The question is at which biaxial strain in the (0001) plane the effective electron mass of ScAl2GaN4 (P3m1) reaches 0.978 mₑ, within 0.005 mₑ. We answer it with PBEsol calculations in VASP. Any run has to use one of -1.5, -1, -0.5 and 0 %. Settings in between are not available.

Run one, at 0 %: 0.942 mₑ. The first run used a setting at the end of the range. Its result was too low. Only settings on one side remain. The next run uses -0.5 %. It gives 0.977 mₑ. That is inside the tolerance. No further runs are needed.